Target: basal-plane product of resistivity and mean free path of TaNi2 (I4/mmm) equal to 12.262 ×10⁻¹⁶ Ω m² (tolerance 0.020 ×10⁻¹⁶ Ω m²). Varied: pressure. Method: PBE, Quantum ESPRESSO 7.5. The permitted settings are 0, 3, 6 and 9 GPa. No other values can be requested.

The first run, at 0 GPa, gives 12.564 ×10⁻¹⁶ Ω m². 3 GPa is run second. The first run used an extreme setting and gave too high a value, which leaves only settings on one side. The value for 3 GPa is 12.399 ×10⁻¹⁶ Ω m².

Fitting a straight line to the last two results puts the target near 5.5 GPa. The run at 6 GPa, the closest available setting, gives 12.261 ×10⁻¹⁶ Ω m². The result matches 12.262 ×10⁻¹⁶ Ω m² within the tolerance. The search ends after three runs.